Screening crystals that contain tin by density

Here 13 crystals that contain tin are searched for a density of 6.51 g/cm³, within 0.10 g/cm³, with one candidate at a time calculated by LDA in CP2K 2026.2. For every candidate the mean atomic mass is already known, as listed below.

```
candidate          mean atomic mass (u)
Si3Sn (R3m)                       50.74
Si7Sn (R3m)                       39.41
SnSb2Te2Se2 (R3m)                110.77
Ti3Sn (P6_3/mmc)                  65.58
Si7Ge3Sn2 (Cm)                    54.33
Si4Sn3C (Pm)                      60.06
Si4Ge6SnPb (Pmm2)                 72.84
SiSn (C222)                       73.40
GeSnBi4Te8 (C2/m)                146.29
Si5Sn3 (Cmm2)                     62.07
MoSnSe2S2 (P3m1)                  72.79
Cd2SnO4 (Imma)                    58.22
SnO2 (C2/c)                       50.24
```

The choice is guided by earlier results for crystals that contain tin: in these, a higher mean atomic mass mostly comes with a higher density. First comes Si7Sn, with a density of 3.11 g/cm³. Too low a result calls for a higher mean atomic mass, and SnSb2Te2Se2, with 110.77 u, gives 6.52 g/cm³. The crystal thus meets the target within the tolerance, and the search ended.